The thickness of a film with (110) faces at which the surface energy of RuSi (CsCl type) reaches 1.96 J/m², within 0.01 J/m², was determined by calculations with PBEsol in VASP 6.6.1. The answer has to be looked for among 4.1, 6.2, 8.2 and 10.3 Å, since runs are possible at these settings only.

The first run, at 4.1 Å, gave 2.13 J/m². Since the first run already used an extreme setting and its value came out too high, the search could only continue in one direction. The next run was made at 8.2 Å, which gave 1.97 J/m². With this result the target of 1.96 J/m² is reached within the tolerance, and the search was ended after two runs.